We search 14 crystals that contain magnesium for a volume per atom of 15.147 Å³ within 0.600 Å³, running MACE-MPA-0 in MACE 0.3.16 for one candidate after another.

For all candidates, the mean atomic mass is known in advance:

```
candidate,structure,mean atomic mass (u)
Mg2Zn5O7,R3m,34.82
MgZn2Se3,Imm2,65.33
MgAlGa3CdS8,R3m,44.95
MgIn4P4O,P-43m,62.35
Mg2Pt,P6_222,81.23
SrMgNb2Pb2O9,P-3m1,57.08
Mg3ZnO4,Pm-3m,25.29
Mg2SiSnN4,Aem2,31.43
MgF2,fluorite,20.77
Li4Mg4As3P,P-43m,31.73
LaLuMgSe4,I4mm,93.44
CsMgF3,cubic perovskite,42.84
Mg2ZnCuO4,Amm2,30.19
MgAlRh2,Heusler,64.28
```

Among crystals that contain magnesium, a higher mean atomic mass has mostly gone with a larger volume per atom in earlier results. The search uses this to pick candidates. For Mg2ZnCuO4, the first candidate, the calculated volume per atom is 12.741 Å³. The result is below the target. We move to a higher mean atomic mass and try CsMgF3 (42.84 u), which gives 15.270 Å³. This is the crystal the search was looking for.